In this exercise, the share of As replaced by Sb is varied until the mean nearest-neighbour distance of AlAs (rock salt) equals 2.825 Å within 0.010 Å. The values are calculated with PBEsol using the unnamed code. Only the settings 0, 25, 50, 75 and 100 % may be used for runs. Intermediate values are not accessible.

The calculation at 0 %, our starting point, gives 2.624 Å.

The first run was placed at one end of the range of settings, and its result came out too low. Only settings on one side are left to try, so the search moves to 50 %, which gives 2.742 Å.

Drawing a straight line through the two most recent points, we expect the target at roughly 85 %. The closest setting we can use is 75 %. It gives 2.797 Å.

The change was in the right sense but too small. The next run is therefore made further on, at 100 %, and gives 2.846 Å.

Between the neighbouring settings 75 % and 100 % the result passes through the target value 2.825 Å, but neither setting brings it within the tolerance. The best available choice is 100 %, which gives 2.846 Å. A linear estimate between the two results places the target near 89 %.